We want to know at which biaxial strain in the (0001) plane the volume per atom of GaBP2 (R3m) comes to 15.003 Å³, give or take 0.060 Å³. The calculations were done with r2SCAN in VASP 6.6.1. Keep in mind that we can run it at -4.5, -3, -1.5 and 0 %, and at no other setting.

The first setting tried was 0 %, and it gave 15.812 Å³. The value so far is too high. Since stretching a crystal usually gives it more volume, the next setting belongs on the side that corrects this, so I tried −1.5 %, which gives 15.418 Å³. Drawing a straight line through the last two results puts the target at roughly −3.1 %. The closest setting I could use was −3 %, and it gave 15.028 Å³. That meets the target within the tolerance, so there was no need to go further. In all, the search used three runs.